Which strain along [110] under uniaxial stress brings the volume per atom of ScN (rock salt) to 10.987 Å³, within 0.020 Å³? AM05 calculations in SIESTA 5.4.2 give the answer. Runs are possible only at -3.6, -2.4, -1.2 and 0 %.

A first run at -1.2 % yields 11.111 Å³. Because stretching a crystal usually gives it more volume, a value that is too high points to -3.6 % as the next setting. It gives 10.937 Å³. A straight line through the last two runs reaches the target at about -2.9 %. The nearest available setting, -2.4 %, gives 11.022 Å³. The search ends without a match. Of -3.6 % and -2.4 %, whose results enclose the target 10.987 Å³, -2.4 % is closer with 11.022 Å³, but still outside tolerance. A linear estimate places the target at about -2.9 %.

All runs described above, in the order they were made:

```
strain (%)  volume per atom (Å³)
-1.2                      11.111
-3.6                      10.937
-2.4                      11.022
```